### Which of the crystals that contain arsenic has the wanted maximum zone-centre phonon frequency without LO shift

We seek, among 11 crystals that contain arsenic, one with a maximum zone-centre phonon frequency without LO shift of 261.62 cm⁻¹ (tolerance 20.00 cm⁻¹). Candidates are calculated one by one with PBE+D3(BJ) in VASP 6.6.1.

The candidates and their volumes per atom, as found in earlier calculations, are given in the table.

| candidate | volume per atom (Å³) |
|---|---|
| As2Te2Se (R3m) | 25.181 |
| MoAs2 (I4/mmm) | 15.689 |
| ZnCdAsBr (R3m) | 28.632 |
| Be2AsI (P3m1) | 21.052 |
| BiAsTe2Se (R3m) | 28.381 |
| NaAsNF (R3m) | 12.882 |
| Hg2AsI (R3m) | 33.982 |
| B4AsPN2 (Imm2) | 12.661 |
| Ga2SbAs (P3m1) | 25.835 |
| BAs (zinc blende) | 13.582 |
| InAs (zinc blende) | 28.566 |

We are guided by earlier results for crystals that contain arsenic: where the volume per atom is larger, the maximum zone-centre phonon frequency without LO shift is mostly lower.

1. The first candidate is BAs. Its maximum zone-centre phonon frequency without LO shift comes out at 697.42 cm⁻¹.
2. Since the value exceeds the target, we choose a larger volume per atom: Be2AsI (21.052 Å³), which gives 615.84 cm⁻¹.
3. The result is too high, so a crystal with a larger volume per atom comes next: ZnCdAsBr, with a volume per atom of 28.632 Å³. It gives 253.12 cm⁻¹.

This crystal therefore meets the requirement, which ends the search.